**Which biaxial strain in the (0001) plane gives RbAu3Se2 (P-3m1) the band gap I want**

This page records a search for the biaxial strain in the (0001) plane that brings the band gap of RbAu3Se2 (P-3m1) to 1.18 eV (tolerance 0.02 eV), using PBEsol in VASP. I have 0, +1.2, +2.4 and +3.6 % to choose from when setting up runs, and nothing in between.

At 0 % the result is 1.07 eV. Since the starting setting was already an extreme one and the result was too low, I could only move in one direction. The next run, with +1.2 %, gives 1.19 eV. The target of 1.18 eV is met within the tolerance, and the search stops. An interpolation between the runs puts exactly 1.18 eV at about +1.10 %.